Search over share of Ge replaced by Ga for a set maximum gap near the Fermi level in Si2Ge (C2/m)

This entry looks for the share of Ge replaced by Ga at which Si2Ge (C2/m) has a maximum gap near the Fermi level of 0.372 eV, within 0.030 eV. The runs use PBEsol in VASP 6.6.1. All calculations start from structures that had been relaxed with PBE. Runs are available only at 0, 8.33, 12.5 and 25 %.

At 25 %, the first result is 0.205 eV.

An extreme setting was tried first. The value it gave was too low. Only one direction is left open. With 12.5 %, the value is 0.283 eV.

The direction was right, the distance too short. A run at 8.33 % gives 0.445 eV.

8.33 % and 12.5 % are neighbouring settings. The target of 0.372 eV lies between their results. Neither result is within the tolerance. The closer one is 8.33 %, with 0.445 eV. A straight line between the two results reaches 0.372 eV at about 10.2 %.